Runs with PBEsol in VASP are to find the pressure at which the lattice parameter a of SnO2 (rutile) is 4.731 Å, within 0.005 Å. Only 0, 4, 8 and 12 GPa are available as settings.

Beginning at 0 GPa: 4.773 Å.
Value too high. Because pressure usually shortens the lattice parameters, the search moves to 8 GPa. Result: 4.697 Å.
The last two points, joined by a straight line, give about 4.4 GPa. Closest available is 4 GPa, giving 4.733 Å.
This lies within tolerance. No further runs are needed.